### Finding the thickness of a film with (10-10) faces that gives GaAs (wurtzite) a chosen ionisation energy

The task is to find the thickness of a film with (10-10) faces at which GaAs (wurtzite) has an ionisation energy of 5.503 eV, within 0.020 eV, using LDA in GPAW. Calculations are available only at 3.4, 6.9, 10.3 and 13.7 Å.

The first run, at 10.3 Å, gives 5.091 eV. Too low, but a single run gives no direction. A second run at 13.7 Å gives 5.058 eV. The last step went the wrong way, so the next run is at 6.9 Å, on the other side. It gives 5.159 eV. The last step went the right way but not far enough, so the next run is at 3.4 Å. It gives 5.492 eV. That is close enough to 5.503 eV. The search needed four runs in all.